For Zn3Cd3SeS5 (Pmm2), the pressure is varied until the calculated mean nearest-neighbour distance equals 2.537 Å within 0.004 Å. All runs use PET-MAD-S 1.6 in UPET. Calculations are available only at the settings 0, 4, 8 and 12 GPa.

A first calculation at 0 GPa gives a value of 2.570 Å. It is established that pressure usually brings the atoms closer together. Since the value so far is too high, the search moved to 8 GPa, where the calculation gave 2.509 Å. From the last two runs, a linear estimate puts the target at roughly 4.3 GPa. At 4 GPa, the nearest setting available, the result is 2.537 Å. This is close enough to the target of 2.537 Å, and the search stops.